The search covers 13 crystals that contain antimony, looking for a minimum optical phonon frequency of 33.55 cm⁻¹ within 2.00 cm⁻¹, and each candidate is calculated individually with r2SCAN in the unnamed plane-wave code. The candidates and their volumes per atom, as obtained in earlier calculations, are as follows:

```
candidate	structure	volume per atom (Å³)
AlB2Sb2As	P3m1	19.82
GaAlSb2	R3m	29.17
AlGa2InSb4	P3m1	30.53
Na2SrCdSb2	Pmc2_1	29.57
Ga4SbAs3	Amm2	24.23
Ba2GaSbO6	P4/mmm	13.28
Al2Ga3Sb5	Imm2	29.10
ThSbS	P4/nmm	25.23
In4Sb3As	Amm2	33.51
GaIn2Sb3	Imm2	32.98
Ga5SbAs4	Imm2	23.89
Li2MgSb	P4/mmm	19.51
Al4SbAsP2	Pm	23.19
```

Among crystals that contain antimony, earlier results indicate that a larger volume per atom usually goes with a lower minimum optical phonon frequency. That trend is used to guide the search.

The first candidate is Al4SbAsP2, and its minimum optical phonon frequency comes out at 64.16 cm⁻¹. The result is too high, so a crystal whose volume per atom is larger comes next. That is Na2SrCdSb2 (29.57 Å³), which gives 46.45 cm⁻¹. Being too high, this calls for a candidate with a volume per atom that is larger. GaIn2Sb3, at 32.98 Å³, gives 43.43 cm⁻¹. That is too high, so the next candidate should have a volume per atom that is larger: In4Sb3As, with 33.51 Å³. It gives 32.99 cm⁻¹. This is the crystal we were looking for, so the search stops here.